Let us find the strain along [100] under uniaxial stress at which GaAlAs2 (P-4m2) reaches a volume per atom of 22.888 Å³, to within 0.010 Å³. We try settings one at a time, calculating each with the unnamed plane-wave code at the r2SCAN level. The available settings are limited to -1, -0.5, 0, +0.5 and +1 %.

We start at −1 %. The result is 22.702 Å³. With the result too low, we use a piece of physics: stretching a crystal usually gives it more volume. That puts the next setting at −0.5 %, and the calculation gives 22.765 Å³.

A straight line through the last two runs reaches the target at about +0.48 %. The nearest available setting is +0.5 %, and it gives 22.888 Å³. That is within the tolerance of the target, so no further runs are needed.